### Pressure and the mean nearest-neighbour distance of AlN (wurtzite)

The task is to find the pressure at which AlN (wurtzite) has a mean nearest-neighbour distance of 1.8744 Å, to within 0.0008 Å. Calculations with r2SCAN, run in VASP, are used for this. Calculations are available only at the following settings: 0, 1.5, 3, 4.5 and 6 GPa.

We begin at 0 GPa, which yields 1.8869 Å.

Result so far: too high. Physical basis for the next step: pressure usually brings the atoms closer together. Next setting: 3 GPa, giving 1.8783 Å.

A straight line through the last two points puts the target near 4.4 GPa. We run at 4.5 GPa, the nearest available setting, and obtain 1.8741 Å.

The target is reached within the tolerance after three runs, and the search ends here.